# Screening crystals of space group Pm for a given band gap

This section searches 11 crystals of space group Pm for a band gap of 1.978 eV within 0.100 eV, calculating one candidate after another with HSE06@PBE in GPAW. Structures: relaxed with LDA prior to these calculations. Known mean atomic mass of the candidates:

```
candidate       mean atomic mass (u)
Zn8Cd2Te3Se4S3                    77
MgZn2CdO4                         41
AlInSbP                           74
Ta3NbO10                          57
AlInAsP                           62
MgCd2HgTe4                       120
Cd8Se7S                           93
Zn8Cd2TeSe4S5                     68
BaCaZr2O6                         46
Zn5Cd3S8                          58
Na2H2SeO                          24
```

Earlier results for crystals of space group Pm show that those with a higher mean atomic mass mostly have a smaller band gap. This guides the choice of the next candidate.

Starting with Cd8Se7S, the calculated band gap is 1.568 eV.

The value is below the target, which calls for a lower mean atomic mass. Zn8Cd2Te3Se4S3, at 77 u, gives 1.583 eV.

Too low. Next: AlInSbP, with a lower mean atomic mass (74 u). Result: 0.828 eV.

The result for AlInSbP runs counter to the expected trend and moves away from the target, which shows that more than the mean atomic mass is involved. Further candidates are calculated. Since the value lies below the target, BaCaZr2O6 is chosen for its lower mean atomic mass of 46 u. It yields 5.030 eV.

From a straight line through the two latest results, the mean atomic mass sought is about 66 u, so Zn8Cd2TeSe4S5, whose mean atomic mass of 68 u is nearest among those remaining, is calculated next. It gives 1.978 eV.

This crystal is the one sought, and the search ends after five runs.